Calculations with r2SCAN in VASP are used to identify, among 10 crystals of space group Fm-3m that contain fluorine, a crystal with a maximum zone-centre phonon frequency without LO shift of 586 cm⁻¹, within 9 cm⁻¹. Candidates are taken one at a time.

The mean atomic mass of each candidate is already known and is listed below.

| candidate | mean atomic mass (u) |
|---|---|
| Rb2MnF6 | 38 |
| Cs2RbYF6 | 55 |
| Cs2SiF6 | 45 |
| Rb2SiF6 | 35 |
| K2PdF6 | 33 |
| Rb2PdF6 | 43 |
| Cs2RbBiF6 | 67 |
| HfVF6 | 43 |
| Rb2VF6 | 37 |
| Cs2PdF6 | 54 |

Previous results for crystals of space group Fm-3m that contain fluorine show mean atomic mass and maximum zone-centre phonon frequency without LO shift varying in opposite directions in most cases, those with a higher mean atomic mass having a lower maximum zone-centre phonon frequency without LO shift. This was used to direct the search.

For the first candidate, Rb2PdF6, the maximum zone-centre phonon frequency without LO shift comes out as 597 cm⁻¹. The result lies above the target, so Cs2SiF6, whose mean atomic mass is higher at 45 u, is calculated next. It yields 726 cm⁻¹. Cs2SiF6 does not follow the rule of thumb, as its result lies further from the target. Factors other than the mean atomic mass thus contribute. The search proceeds. To lower the result, a candidate with a higher mean atomic mass is selected: Cs2RbBiF6 (67 u), giving 472 cm⁻¹. The straight line through the two latest results indicates a mean atomic mass of about 57 u. Among those left, Cs2RbYF6, at 55 u, is nearest. It yields 495 cm⁻¹. This result is too low, so a crystal with a lower mean atomic mass is taken next: Cs2PdF6, with 54 u. It gives 588 cm⁻¹. As the result lies within the tolerance, the search ended with this crystal.